One of 12 crystals of space group P2/m is wanted whose formation energy is -0.6849 eV/atom within 0.0200 eV/atom. The formation energy comes from PBE+D3(BJ) runs in GPAW, one crystal per run. For all candidates, the mean atomic mass is known in advance:

| candidate | mean atomic mass (u) |
|---|---|
| SnSeS | 76.58 |
| BiSbTeSe2 | 123.26 |
| VBiTe4 | 128.39 |
| NbPt3Se8 | 109.16 |
| Ga4TeSe2S | 74.56 |
| BiSbTe2Se | 132.98 |
| PtSnS4 | 73.67 |
| HfPtSe4 | 114.91 |
| ZrSnAs2I2 | 102.26 |
| VBiS4 | 64.69 |
| VBiSe4 | 95.97 |
| AgAsH4O4 | 25.08 |

Guide for the choice: in earlier results for crystals of space group P2/m, the formation energy was mostly higher where the mean atomic mass was higher.

NbPt3Se8 comes first and gives -0.3990 eV/atom. Above the target. Next is VBiS4, whose mean atomic mass is lower at 64.69 u, with a result of -0.5506 eV/atom. The linear estimate is a mean atomic mass of about 25.29 u. Of the remaining candidates, AgAsH4O4 comes closest with 25.08 u, and it gives -0.6927 eV/atom. This is the crystal that was looked for. Total: three runs.